### Share of N replaced by Se needed for the target lattice parameter c of ZrHfN2 (P-6m2)

At which share of N replaced by Se does the lattice parameter c of ZrHfN2 (P-6m2) come to 5.925 Å, within 0.020 Å? We answer this with MACE-MPA-0 calculations in MACE 0.3.16. Runs are possible only at 0, 5.56, 12.5 and 25 %.

The first result, at 0 %, is 5.469 Å. Since the first run, at an extreme setting, came out too low, settings on only one side are left. Next: 5.56 %, giving 5.547 Å.

The last step went the right way but not far enough, so the next run is at 12.5 %, further on. It gives 5.635 Å. The step helped but fell short, so we go further, to 25 %, which gives 5.925 Å. The result meets the target of 5.925 Å within tolerance, and the search is complete.

The table lists every run above in the order it was made.

```
share replaced (%),c (Å)
0,5.469
5.56,5.547
12.5,5.635
25,5.925
```